We are looking for a crystal with a minimum direct gap of 0.86 eV, give or take 0.20 eV, among 12 crystals of space group P4/nmm. Each candidate is calculated in turn with WC, using SIESTA 5.4.2. Known values of mean atomic mass for all candidates:

\begin{tabular}{lr}
\hline
candidate & mean atomic mass (u) \\
\hline
BaClF & 64 \\
CsNaSe & 78 \\
BaIF & 94 \\
SrCdPF & 63 \\
LiBeAs & 30 \\
WO3 & 58 \\
SrCuSeF & 62 \\
ZrSO & 46 \\
LaClO & 63 \\
RbNaO & 41 \\
SrAgOF & 58 \\
BaBrF & 79 \\
\hline
\end{tabular}

Among crystals of space group P4/nmm, a higher mean atomic mass has mostly gone with a larger minimum direct gap in earlier results. The search uses this as a guide.

A first run on CsNaSe returns a minimum direct gap of 1.56 eV. Since that is too high, BaClF is run next for its lower mean atomic mass (64 u). It gives 5.75 eV. With BaClF the value moved away from the target rather than towards it, which shows that mean atomic mass is not the whole story. The search continues. Since that is too high, RbNaO is run next for its lower mean atomic mass (41 u). It gives 0.99 eV. That is the one. Three runs in all.